For CoIrRuW (Pmmm), we look for the strain along [100] under uniaxial stress at which the density equals 16.27 g/cm³ within 0.01 g/cm³. Each run uses MACE-MPA-0 in MACE. The calculations cover only the settings -1.5, -0.75, 0, +0.75 and +1.5 %.

At 0 %, the starting point, the calculation yields 16.32 g/cm³. The value so far is too high. Since stretching a crystal usually lowers its density, the next run moves to +0.75 %, which gives 16.27 g/cm³. This meets the target 16.27 g/cm³ within the tolerance and ends the search after two runs.